**Elastic constant C12 across crystals of space group P4/mmm: finding a match to the target**

Among 11 crystals of space group P4/mmm, I looked for one with an elastic constant C12 of 44 GPa (within 6 GPa), calculating the candidates one after another with MACE-MPA-0 in MACE.

The candidates and their volumes per atom, as obtained in earlier calculations, are as follows:

| candidate | volume per atom (Å³) |
|---|---|
| Ba2RuPbO6 | 15.2 |
| ZrCrN2 | 10.7 |
| NbV3C4 | 9.7 |
| TiTaB2 | 11.8 |
| SrRuSO2 | 16.1 |
| Fe3Ni4Pt | 12.0 |
| La2CuSi | 24.9 |
| Ti2ZnNi | 14.6 |
| ZrZn4As2P2 | 20.2 |
| Ca2LiGaO4 | 12.4 |
| IrRu | 14.2 |

The choice of candidates is guided by earlier results for crystals of space group P4/mmm, in which a larger volume per atom has mostly gone together with a lower elastic constant C12.

1. First up is Fe3Ni4Pt, with a result of 93 GPa.
2. That is too high, so the next candidate should have a volume per atom that is larger: Ba2RuPbO6, with 15.2 Å³. It gives 61 GPa.
3. Drawing a straight line through the two most recent results suggests a volume per atom near 16.9 Å³, so the next candidate is SrRuSO2, with 16.1 Å³, which yields 164 GPa.
4. For SrRuSO2 the value went the wrong way despite the rule of thumb, which shows that the volume per atom alone does not decide the outcome. Even so, the search goes on. As the result lies above the target, the search continues with La2CuSi, where the volume per atom is larger at 24.9 Å³, and obtains 45 GPa.

Since this meets the target value 44 GPa, the search is finished.